The aim is to find which of 11 films that contain indium has a surface energy of 3.169 J/m², within 0.050 J/m². The surface energy is calculated for one candidate at a time with PET-OMat-S+D3(BJ) in UPET 0.3.1.

The mean nearest-neighbour distance of each candidate is known from earlier calculations and is listed in the table below.

<table>
<tr><th>candidate</th><th>crystal structure</th><th>film</th><th>mean nearest-neighbour distance (Å)</th></tr>
<tr><td>Al3InAs4(010)</td><td>Cm</td><td>4.1 Å</td><td>2.443</td></tr>
<tr><td>CuInS2(110)</td><td>I-42d</td><td>3.9 Å</td><td>2.314</td></tr>
<tr><td>GaInAs2(11-20)</td><td>P3m1</td><td>4.1 Å</td><td>2.477</td></tr>
<tr><td>In3BiS6(010)</td><td>P2_1/m</td><td>5.8 Å</td><td>2.465</td></tr>
<tr><td>GaIn2P3(100)</td><td>I-4m2</td><td>8.1 Å</td><td>2.452</td></tr>
<tr><td>AlIn2AsP2(100)</td><td>Imm2</td><td>6.2 Å</td><td>2.439</td></tr>
<tr><td>InSb(11-20)</td><td>wurtzite</td><td>9.4 Å</td><td>2.837</td></tr>
<tr><td>Al3In2AsP4(11-20)</td><td>R3m</td><td>6.0 Å</td><td>2.389</td></tr>
<tr><td>In2SbP(11-20)</td><td>P3m1</td><td>6.7 Å</td><td>2.625</td></tr>
<tr><td>Sc2Al3InN6(10-10)</td><td>P31m</td><td>4.9 Å</td><td>1.905</td></tr>
<tr><td>Sc3In2N5(100)</td><td>C2/m</td><td>18.6 Å</td><td>2.175</td></tr>
</table>

The next candidate was chosen using a trend from earlier results for films that contain indium: a larger mean nearest-neighbour distance mostly goes with a lower surface energy.

InSb(11-20) is calculated first, with a result of 0.493 J/m². This is too low, so a crystal with a smaller mean nearest-neighbour distance is next: Sc3In2N5(100), whose mean nearest-neighbour distance is 2.175 Å. It gives 3.144 J/m². The result matches the target of 3.169 J/m² within the tolerance, so this crystal is the one sought.